The task is to find, among 11 crystals that contain oxygen, a crystal whose band gap is 3.0 eV to within 0.2 eV. I run PBEsol+D3(BJ) calculations in the unnamed plane-wave code for one candidate after another.

For every candidate I already know the mean atomic mass, as the following table shows.

| candidate | mean atomic mass (u) |
|---|---|
| MgO2H2 (P-3m1) | 11.66 |
| CaTiO3 (Pnma) | 27.19 |
| ZrO2 (fluorite) | 41.07 |
| TeO2 (P2_12_12_1) | 53.20 |
| SnO (C2) | 67.35 |
| CdAl2O4 (spinel) | 32.91 |
| SnO (P4/nmm) | 67.35 |
| CeO2 (fluorite) | 57.37 |
| Bi4Ge3O12 (I-43d) | 65.57 |
| MgCO3 (R-3c) | 16.86 |
| SnO2 (R-3m) | 50.24 |

Among crystals that contain oxygen, a higher mean atomic mass mostly goes with a smaller band gap, as earlier results show. This tells me which candidate to try.

I begin the search with SnO (P4/nmm) and obtain a band gap of 0.0 eV. Too low, so the next candidate should have a lower mean atomic mass. I pick CdAl2O4, with 32.91 u, which gives 2.8 eV. CdAl2O4 meets the target with 2.8 eV, after two runs.